To find a minimum direct gap of 1.204 eV, within 0.200 eV, among 11 crystals that contain zinc, we calculate the minimum direct gap of single candidates in turn, with GLLB-SC in GPAW 26.7.0. Before these calculations, the structures were relaxed with a different method, PBE.

We start from the mean atomic mass of the candidates, known in advance and given in the following table.

| candidate | structure | mean atomic mass (u) |
|---|---|---|
| MgZnF4 | I4_1/amd | 27.61 |
| HfZn4Si2GeN8 | P1 | 42.55 |
| Zn2SiO4 | I-42d | 31.83 |
| Zn3Se2S | Imm2 | 64.36 |
| MgZn2O3 | P3m1 | 33.84 |
| ZnCdPb6Se8 | P2/m | 128.30 |
| CaZnCdS3 | P3m1 | 52.34 |
| ZnHgS2 | R3m | 82.52 |
| MgZnSeS | P3m1 | 50.18 |
| Zn3SO2 | Cmc2_1 | 43.37 |
| ZnGeP2 | I-42d | 49.99 |

A useful guide comes from earlier results for crystals that contain zinc. Those with a higher mean atomic mass mostly have a smaller minimum direct gap, so we pick candidates with this in mind.

The search opens with CaZnCdS3. Its minimum direct gap is 2.889 eV. This is too high, so we turn to a crystal with a higher mean atomic mass: ZnHgS2, whose mean atomic mass is 82.52 u. It gives 1.145 eV. This crystal meets the requirement, which completes the search.